For Ti2NbMoO8 (C2/m), we are looking for the pressure that gives a density of 5.31 g/cm³ within 0.01 g/cm³. Each run is a PBEsol calculation in Quantum ESPRESSO 7.5. Runs are only possible at 0, 2, 4 and 8 GPa.

We started at 0 GPa and got 5.26 g/cm³. Our current value is too low, and pressure raises the density. That tells us which side to search, so the next setting was 4 GPa, giving 5.35 g/cm³.

Following a straight line through the last two runs, the target should be near 2.2 GPa. At 2 GPa, the nearest setting available, we get 5.30 g/cm³. This meets the target of 5.31 g/cm³ within the tolerance, and the search is finished.